**Target elastic constant C44: a search through crystals that contain lead**

Of 11 crystals that contain lead, one was sought with an elastic constant C44 of 58.3 GPa, within 2.0 GPa. The elastic constant C44 was calculated candidate by candidate, using MACE-MPA-0 in MACE 0.3.16.

Values of formation energy from earlier calculations, one per candidate:

| candidate | structure | formation energy (eV/atom) |
|---|---|---|
| PbZrO3 | cubic perovskite | -2.539 |
| Ba2TiPbO6 | P4mm | -2.526 |
| PbSbAsO6 | P312 | -1.517 |
| ZrTaPb2O6 | Fm-3m | -2.403 |
| BaNb2PbO6 | Fm-3m | -2.484 |
| SrPbO2 | P-3m1 | -1.916 |
| PtSnPbC | P3m1 | 0.491 |
| ZnPdRuPb | P4mm | 0.028 |
| Ba2TaPbO6 | P4/mmm | -2.533 |
| V4ZnPbC2 | P-6m2 | -0.265 |
| HgPb2B2O6 | R-3m | -1.659 |

The next candidate was chosen using earlier results for crystals that contain lead, in which a higher formation energy mostly came with a lower elastic constant C44. A first calculation on BaNb2PbO6 gave an elastic constant C44 of 44.4 GPa. Too low, so a crystal with a lower formation energy was taken next: PbZrO3 (formation energy -2.539 eV/atom). It gave 59.1 GPa. That matched the target of 58.3 GPa within the tolerance, and the search among crystals stopped here.